Using PBEsol in Quantum ESPRESSO, we calculate the longitudinal speed of sound of one candidate after another from 11 crystals of the NiAs type until one comes within 0.20 km/s of 7.17 km/s.

For each candidate, the mean nearest-neighbour distance is already known from previous calculations. These values are collected below.

```
candidate  mean nearest-neighbour distance (Å)
MoP                                     2.4400
TiS                                     2.4480
PdTe                                    2.7918
CoBi                                    2.6383
TiAs                                    2.5792
NbC                                     2.2230
AlRh                                    2.5592
RhTe                                    2.7099
TaN                                     2.2202
NiAs                                    2.4231
NbP                                     2.5145
```

Among crystals of the NiAs type, a larger mean nearest-neighbour distance has mostly gone together with a lower longitudinal speed of sound in earlier results, and this is used to choose among the candidates.

We start with TiAs. Its longitudinal speed of sound is 6.08 km/s. Since the value falls short of the target, the next candidate should have a smaller mean nearest-neighbour distance. This is MoP, at 2.4400 Å, which yields 7.73 km/s. Assuming a straight line through the last two results gives an estimated mean nearest-neighbour distance of 2.4872 Å. Of the candidates still open, NbP, with 2.5145 Å, is closest. It gives 7.29 km/s. That matches the target, 7.17 km/s, and the search ends here.